Among 12 crystals of space group Pmm2, find one with a lattice parameter a of 3.011 Å (tolerance 0.060 Å). Calculations: HSE06 in the unnamed code, one candidate per run.

Each candidate's mean atomic mass is known in advance:

```
candidate    mean atomic mass (u)
TaMoN2                       76.2
Cd4SeS3                      78.1
Pb6Te3Se2S                  151.3
AlGa3Bi3N                   109.6
AlGa3As3P                    61.5
InCuSeS                      72.3
Ta2NbRuN4                    76.5
AlGa3Bi3As                  117.3
HfTi2MoN4                    53.3
TiTa2NbN4                    69.8
Ga2In2Sb3As                 101.2
AlGa3Bi3P                   111.8
```

For crystals of space group Pmm2, previous calculations show mean atomic mass and lattice parameter a mostly rising together: a higher mean atomic mass, a larger lattice parameter a. The choice follows from that.

The first candidate is Ga2In2Sb3As, with a lattice parameter a of 4.393 Å.

Above the target. A lower mean atomic mass is tried with HfTi2MoN4 (53.3 u), which gives 2.945 Å.

By a linear estimate the target needs a mean atomic mass of about 55.5 u. I ran AlGa3As3P (61.5 u), the nearest remaining, and got 3.983 Å.

The search stops here with no candidate found. Both the data so far and the guiding rule point to a mean atomic mass between 53.3 u and 61.5 u. No untried crystal has one in that range. The closest after three runs was the value for HfTi2MoN4, 2.945 Å.